CdS (P6_3mc): finding the pressure that gives a chosen lattice parameter a

At what pressure does the lattice parameter a of CdS (P6_3mc) reach 4.154 Å, within 0.004 Å? Calculations with PET-MAD-S 1.6 in UPET answer this question. Calculations can be run only at the settings 0, 1.5, 3 and 4.5 GPa.

At 3 GPa, the calculation yields 4.094 Å. At this stage the value is too low. Because pressure usually shortens the lattice parameters, the search moves to 1.5 GPa. The result is 4.124 Å. A straight line through the last two runs reaches the target at about 0.0 GPa. The nearest available setting is 0 GPa, and it gives 4.156 Å. This lies within the tolerance. The search ends here.